A worked example: the volume per atom of Ba2Tl2CuO6 (I4/mmm) as a function of the biaxial strain in the (100) plane

Suppose we need the volume per atom of Ba2Tl2CuO6 (I4/mmm) to be 16.93 Å³, to within 0.03 Å³. At which biaxial strain in the (100) plane does that happen? Calculations with MACE-MPA-0 in MACE can tell us. Before you choose, check which settings are available. The calculations exist only for 0, +0.75, +1.5 and +2.25 %.

Starting at +2.25 %, the result is 17.20 Å³. So far the value is too high. Since stretching a crystal usually gives it more volume, the next setting should lie on the side this points to, so we try +0.75 %. It gives 16.87 Å³.

Since the results at +0.75 % and +2.25 % fall on either side of the target, +1.5 % is a sensible next step. It gives 17.03 Å³. Since +0.75 % and +1.5 % are neighbouring settings and their results lie on opposite sides of 16.93 Å³, there is nothing in between to try, and neither result is within the tolerance. The best we can report is +0.75 %, with 16.87 Å³. Linear interpolation between the two gives about +1.03 % as the point where the target would be reached.